For Cs2SnI6 (Fm-3m), the share of I replaced by Cl giving a lattice parameter a of 11.753 Å within 0.070 Å is located with PBE calculations in VASP 6.6.1. Computations were restricted to 0, 33.3, 50 and 100 %.

Starting at 0 %, the result is 12.047 Å. The first run, at the limit of the available settings, gave too high a value. Only the settings on one side are left, and 33.3 % is tried next: 11.723 Å. The result matches the target of 11.753 Å within tolerance, and no further runs are needed. An interpolation between the runs puts exactly 11.753 Å at about 30.2 %.